This report tracks a search: we vary the number of layers for PbSe (Cmcm) until its electron affinity reaches 3.783 eV within 0.020 eV, calculating with LDA in PySCF. We relax the crystal structures with rev-vdW-DF2 before these calculations. At present the workflow accepts just the settings 1, 2, 3 and 4 layers.

The first result is 3.893 eV, at 3 layers. Since the value is too high and one point gives no direction, we make a second run at 1 layer. It yields 3.641 eV. We now know the target lies between 1 layer and 3 layers. A run at 2 layers, in between, gives 3.793 eV. The value is close enough to 3.783 eV, so no further runs follow.